### Searching crystals that contain lanthanum for a target density of states near the Fermi level

We search 11 crystals that contain lanthanum for a density of states near the Fermi level of 0.33 states/eV per atom, within 0.02 states/eV per atom, calculating one candidate at a time with PBE in VASP.

The table lists the mean nearest-neighbour distance of every candidate, taken from earlier calculations.

| candidate | structure | mean nearest-neighbour distance (Å) |
|---|---|---|
| LaPtGe | I4_1md | 2.758 |
| La2SnO4 | I4/mmm | 2.153 |
| LaZnGa | P-6m2 | 2.846 |
| La2CdSi | Amm2 | 2.992 |
| LaMgAg2 | Heusler | 3.146 |
| La2FeBiO6 | P-6m2 | 2.186 |
| LaPd2Si2 | I4/mmm | 2.622 |
| La2TiMnO6 | P4/mmm | 2.106 |
| La2Ga4Pd3Ir | P4mm | 2.688 |
| LaIn2Sn | P4/mmm | 3.346 |
| La3V3Tl2C2 | P-4m2 | 2.464 |

Earlier results for crystals that contain lanthanum show that those with a larger mean nearest-neighbour distance mostly have a higher density of states near the Fermi level. This guides the choice among the candidates.

The first candidate is LaZnGa, with a density of states near the Fermi level of 0.92 states/eV per atom. This is too high, so a crystal with a smaller mean nearest-neighbour distance is next: La2TiMnO6, with 2.106 Å. It gives 0.32 states/eV per atom. The search stops here, since this crystal meets the requirement. It took two runs.